# ZnS (P6_3mc): minimum direct gap as a function of biaxial strain in the (0001) plane

Which biaxial strain in the (0001) plane gives ZnS (P6_3mc) a minimum direct gap of 2.854 eV? The tolerance is 0.030 eV. Runs with HSE06@PBE in GPAW 26.7.0 settle this. Before these calculations, all structures were relaxed with PBE. Each run must use one of the settings 0, +1.2, +2.4 and +3.6 %.

At +3.6 % the result is 2.801 eV.

The opening run used the extreme setting at one end. Its value lay below the target. The remaining candidates all lie on one side of it. Of these, +2.4 % comes next. It yields 2.940 eV. The results for +2.4 % and +3.6 % straddle 2.854 eV. The two settings are neighbours, so no setting lies between them. Neither result is close enough. The closest setting is +3.6 %, with a value of 2.801 eV. The target would be reached at about +3.1 % on a straight line.